Density of states near the Fermi level of InCoNi (P3m1) as a function of biaxial strain in the (0001) plane

We search for the biaxial strain in the (0001) plane that brings the density of states near the Fermi level of InCoNi (P3m1) to 1.032 states/eV per atom ± 0.006 states/eV per atom, using PBE in SIESTA. The crystal structures had been relaxed with PBEsol before these calculations. Calculations are available only at 0, +1, +2 and +3 %.

A first calculation at 0 % returns 0.970 states/eV per atom. At the end of the range, the first run fell short of the target. That leaves the settings on one side only. With +2 %, the result is 1.034 states/eV per atom.

This meets the target within the tolerance, which ends the search. Between the runs, interpolation gives about +1.94 % for exactly 1.032 states/eV per atom.